# Locating a wanted formation energy among crystals that contain cadmium

The question addressed here is which of 10 crystals that contain cadmium has a formation energy of −0.7728 eV/atom, within 0.0400 eV/atom. The formation energy is calculated with PET-MAD-S 1.6+D3(BJ) in UPET for one candidate at a time. Each candidate's mean atomic mass is available beforehand and is given in the following table.

| candidate | mean atomic mass (u) |
|---|---|
| Cd2TeSe (P3m1) | 108 |
| Cd4Hg2TeS5 (P3m1) | 95 |
| Zn2Cd2TeSe2S (P31m) | 84 |
| HgCdTe2 (R3m) | 142 |
| CdSnAs2 (I-42d) | 95 |
| CaCd2As2 (P-3m1) | 83 |
| ZnCd3Br2Cl6 (P3m1) | 65 |
| Mg3CdSeS3 (P3m1) | 45 |
| Zn2Cd2SeS3 (R3m) | 66 |
| CdHg4Se5 (R3m) | 131 |

Among crystals that contain cadmium, a higher mean atomic mass has mostly gone together with a higher formation energy in earlier results, which provides a guide for the search.

The search begins with Zn2Cd2TeSe2S, whose formation energy comes out as −0.7324 eV/atom.

Since this is too high, a crystal with a lower mean atomic mass is taken next: Zn2Cd2SeS3, with a mean atomic mass of 66 u, which gives −0.8850 eV/atom.

From a straight line through the last two results, the target should correspond to a mean atomic mass of roughly 79 u, and the nearest remaining candidate, CaCd2As2 with 83 u, gives −0.7599 eV/atom.

This crystal is therefore the one that was sought, and the search ends here.